**Tuning the volume per atom of HfVN2 (Pmmm) by biaxial strain in the (001) plane**

The aim is to find the biaxial strain in the (001) plane at which the volume per atom of HfVN2 (Pmmm) reaches 10.375 Å³, within 0.020 Å³. This is determined from PBE calculations in VASP 6.6.1. Only the following settings can be computed: -2.25, -1.5, -0.75 and 0 %.

The initial run is at 0 %. It gives 10.633 Å³.
So far the result is too high. It is known that stretching a crystal usually gives it more volume. This points to -0.75 % as the next setting, and it gives 10.502 Å³.
Fitting a straight line to the last two results puts the target near -1.48 %. The run is made at -1.5 %, the nearest available setting, giving 10.371 Å³.
This run is within the tolerance. No further settings are tried.